Our aim is a density of states near the Fermi level of 1.23 states/eV per atom for Hf4Ta3 (Imm2), within 0.01 states/eV per atom. The setting to vary is the pressure, and each run is an LDA calculation in VASP. Runs can be done at 0, 3, 6 and 12 GPa, but not at any setting in between or beyond.

The first run, at 0 GPa, gives 1.29 states/eV per atom.

The value from the first run, taken at one end of the settings, is too high. Settings on one side are all that is left to try. Next comes 6 GPa, giving 1.23 states/eV per atom. That falls close enough to 1.23 states/eV per atom, and the search is done.